# Crystals of space group Pmmm that contain nickel: selection by bulk modulus

The aim is to find, among 11 crystals of space group Pmmm that contain nickel, one with a bulk modulus of 210 GPa to within 1 GPa. Candidates are calculated one after another using MEAM in LAMMPS.

Known from earlier calculations, the mean nearest-neighbour distance of the candidates is as follows.

\begin{tabular}{lr}
\hline
candidate & mean nearest-neighbour distance (Å) \\
\hline
Fe6Co5Ni & 2.467 \\
Mn2FeNi5 & 2.515 \\
MnFe2Co2Ni7 & 2.503 \\
MnCoNi2 & 2.483 \\
MnFeNi2 & 2.527 \\
Fe2Co3Ni3 & 2.503 \\
CrFeNi2 & 2.505 \\
Fe2CoNi5 & 2.506 \\
Ni3Pd & 2.513 \\
Ni7Pd & 2.485 \\
Mn3Co2Ni7 & 2.510 \\
\hline
\end{tabular}

Previous results show a trend within crystals of space group Pmmm that contain nickel: a larger mean nearest-neighbour distance mostly goes with a lower bulk modulus. The search uses this to choose. Calculation begins with Ni3Pd, which gives 187 GPa. A smaller mean nearest-neighbour distance is needed after this low result, and Ni7Pd, at 2.485 Å, is calculated next, giving 187 GPa. The value is below the target. Moving to a smaller mean nearest-neighbour distance, the search turns to Fe6Co5Ni (2.467 Å), which gives 210 GPa. This crystal is therefore the one sought, and the search ends.